Calculations with r2SCAN+D3(BJ), run in VASP, are used to find the pressure at which CdCu2SnO4 (I4mm) has a volume per atom of 11.724 Å³ to within 0.070 Å³. The choice of setting is confined to 0, 5, 10 and 15 GPa.

The search starts at 0 GPa, which gives 12.402 Å³. With the result too high and given that pressure lowers the volume per atom, the search moves to 10 GPa: 11.261 Å³.

From the last two runs, a linear estimate places the target at roughly 5.9 GPa. The run at 5 GPa, the nearest setting, yields 11.720 Å³. That meets the target of 11.724 Å³ within the tolerance, and the search stops after three runs.

The table below gives every run, in chronological order.

| pressure (GPa) | volume per atom (Å³) |
|---|---|
| 0 | 12.402 |
| 10 | 11.261 |
| 5 | 11.720 |